Which of 12 crystals that contain tantalum comes to a Debye temperature of 363.4 K, within 10.0 K, was determined through successive r2SCAN calculations in VASP, one candidate per run.

Earlier calculations give the volume per atom for each candidate, as shown below.

<table>
<tr><th>candidate</th><th>volume per atom (Å³)</th></tr>
<tr><td>TaN (WC type)</td><td>10.8</td></tr>
<tr><td>TaPd (P4/mmm)</td><td>16.1</td></tr>
<tr><td>TaAl10W (P312)</td><td>15.5</td></tr>
<tr><td>TiTaSi4 (F222)</td><td>14.2</td></tr>
<tr><td>TaSe4 (P4/mcc)</td><td>22.9</td></tr>
<tr><td>ZrTaSi2 (P4/mmm)</td><td>18.1</td></tr>
<tr><td>TaRu3 (Cu3Au type)</td><td>14.6</td></tr>
<tr><td>Ta2WB6 (R-3m)</td><td>9.0</td></tr>
<tr><td>TaNbBi2 (Imm2)</td><td>23.0</td></tr>
<tr><td>K2TaNbO6 (Fm-3m)</td><td>12.8</td></tr>
<tr><td>TaN (wurtzite)</td><td>13.0</td></tr>
<tr><td>TaPbNO2 (P4/mmm)</td><td>13.4</td></tr>
</table>

In earlier results for crystals that contain tantalum, the Debye temperature mostly falls as the volume per atom rises, and this relation guided which candidate came next.

For TaNbBi2, the first crystal calculated, the Debye temperature is 229.7 K. The result lies below the target, and the search moves to a smaller volume per atom. For ZrTaSi2 (18.1 Å³) the calculation yields 369.2 K. Its result meets the target of 363.4 K within the tolerance, which identifies it as the crystal sought.